Which of 10 crystals of space group C2/c has a formation energy of -0.639 eV/atom, within 0.060 eV/atom? The formation energy is calculated for one candidate at a time with PET-MAD-S 1.6 in UPET 0.3.1. For each candidate, the mean nearest-neighbour distance is already known from earlier calculations. The values follow.

<table>
<tr><th>candidate</th><th>mean nearest-neighbour distance (Å)</th></tr>
<tr><td>Hg2As3I</td><td>2.622</td></tr>
<tr><td>Hf3NbN4</td><td>2.222</td></tr>
<tr><td>Ta3WC4</td><td>2.180</td></tr>
<tr><td>Zn2As3I</td><td>2.504</td></tr>
<tr><td>ScGaInN3</td><td>2.160</td></tr>
<tr><td>Ge3TeSe2</td><td>2.783</td></tr>
<tr><td>Lu3InN4</td><td>2.337</td></tr>
<tr><td>ScInN2</td><td>2.253</td></tr>
<tr><td>RhRu2</td><td>2.651</td></tr>
<tr><td>Cd2As3I</td><td>2.603</td></tr>
</table>

For crystals of space group C2/c, earlier results link mean nearest-neighbour distance and formation energy. A larger mean nearest-neighbour distance usually comes with a higher formation energy. The next candidate is chosen on this basis.

The first candidate is Hf3NbN4. Its formation energy comes out at -1.757 eV/atom. Since this falls short of the target, the search moves to a larger mean nearest-neighbour distance. RhRu2 has 2.651 Å and gives 0.009 eV/atom. Joining the last two results with a straight line gives a target mean nearest-neighbour distance of about 2.494 Å. Next is Zn2As3I, the closest left at 2.504 Å. It gives -0.319 eV/atom. A linear estimate from the last two results gives a mean nearest-neighbour distance of about 2.361 Å. The nearest remaining candidate is Lu3InN4, with 2.337 Å. Its result is -1.590 eV/atom. The expected range for the mean nearest-neighbour distance is 2.337 Å to 2.504 Å. It follows from the results so far and the rule that guided the search. No untried candidate lies inside it. The closest result was Zn2As3I's, at -0.319 eV/atom. The search ends here.